**Picking a crystal from crystals that contain selenium to match a set bulk modulus**

I want to find, among 11 crystals that contain selenium, one with a bulk modulus of 22.4 GPa within 2.0 GPa. Each candidate is calculated separately with MACE-MPA-0 in MACE 0.3.16. I start from the mean nearest-neighbour distances found in earlier calculations, listed here for each candidate.

```
candidate    structure  mean nearest-neighbour distance (Å)
TaNbTl6Se8       P-43m                               2.7297
LiSbSe2           Pmmn                               2.7611
AlInCu2Se4       P-3m1                               2.3686
CaMgSe2           C2/m                               2.6984
La2SeO2          P-3m1                               2.5448
Sb4Te3Se3         C2/m                               2.9095
MgSnSeC            R3m                               2.2640
Cs2Pd2PtSe4       Fmmm                               2.7673
Li2Al2Se3S          Pm                               2.3227
HfSn3Se8          Cmmm                               2.7668
Zn3Be2Se4S         R3m                               2.3187
```

Among crystals that contain selenium, a larger mean nearest-neighbour distance has mostly gone with a lower bulk modulus in earlier results, and this guides my choice. For La2SeO2, my first candidate, I obtain 90.1 GPa. The value is too high, so the next candidate is Sb4Te3Se3, with a larger mean nearest-neighbour distance of 2.9095 Å. It yields 19.9 GPa. The result is below the target. Next I try Cs2Pd2PtSe4, whose mean nearest-neighbour distance is smaller (2.7673 Å), and obtain 19.0 GPa. Contrary to the rule of thumb, Cs2Pd2PtSe4 brings me further from the target. I note that the mean nearest-neighbour distance is not all that counts and carry on. To bring the value up I need a smaller mean nearest-neighbour distance, so I calculate TaNbTl6Se8 (2.7297 Å) and find 21.6 GPa. That matches the target of 22.4 GPa within the tolerance, so I stop here.